The question addressed here is at which pressure the effective hole mass of ZnSn3O4 (P4mm) comes to 1.01 mₑ, allowing a deviation of 0.01 mₑ. Calculations with r2SCAN+rVV10, run in VASP 6.6.1, are used to answer it. Runs can be carried out at 0, 1.5, 3 and 4.5 GPa and at no other settings.

A first calculation at 4.5 GPa returns 1.03 mₑ. The search began at one end of the settings, where the result turned out too high. Only one direction was left open after that, and the following run, at 1.5 GPa, gave 0.89 mₑ. The target now lies between the results at 1.5 GPa and 4.5 GPa, so the next run is at 3 GPa, between the two, and gives 1.01 mₑ. That result lies close enough to the target of 1.01 mₑ, and no further runs were needed.

All of the runs discussed so far are collected in the following table, in the order in which they were made.

\begin{tabular}{lr}
\hline
pressure (GPa) & hole mass (mₑ) \\
\hline
4.5 & 1.03 \\
1.5 & 0.89 \\
3 & 1.01 \\
\hline
\end{tabular}